## Matching a target band gap within crystals that contain indium

The aim is to find which of 8 crystals that contain indium has a band gap of 1.183 eV within 0.050 eV. Calculations with AM05 in ABINIT 10.8.3 treat the candidates one after the other. The geometries stem from an earlier relaxation at the PBE level.

The following table gives the known mean atomic mass of each candidate.

```
candidate         mean atomic mass (u)
GaIn2N3 (P3m1)                   56.90
GaInP2 (P3m1)                    61.62
ZnIn2O4 (spinel)                 51.29
GaIn2As3 (P3m1)                  87.35
InN (wurtzite)                   64.41
AlIn3As3P (Pm)                   78.40
GaIn2P3 (P3m1)                   65.38
ScInN2 (P3m1)                    46.95
```

The choice of candidates follows a trend seen in earlier results for crystals that contain indium. In these, a higher mean atomic mass usually comes with a smaller band gap.

For GaIn2N3, the first candidate, the calculation gives 0.000 eV. The value falls short of the target. We therefore choose ScInN2, whose mean atomic mass is lower at 46.95 u, and obtain 1.389 eV. A linear estimate from the last two results places the target near a mean atomic mass of 48.43 u. The nearest remaining candidate, ZnIn2O4 with 51.29 u, yields 1.149 eV. With this result inside the tolerance, the search identifies this crystal and concludes after three runs.